# Tuning the lattice parameter c of CoPbH3 (Cmcm) by pressure

Search for the pressure that brings the lattice parameter c of CoPbH3 (Cmcm) to 4.991 Å, within 0.008 Å, using rVV10 calculations in the unnamed code. Calculations are limited to the settings 0, 1, 2, 3 and 4 GPa.

First run at 0 GPa: 5.074 Å. 2 GPa next, because the value is too high and pressure usually shortens the lattice parameters. Result: 4.988 Å. That meets the target of 4.991 Å within tolerance. No further runs needed.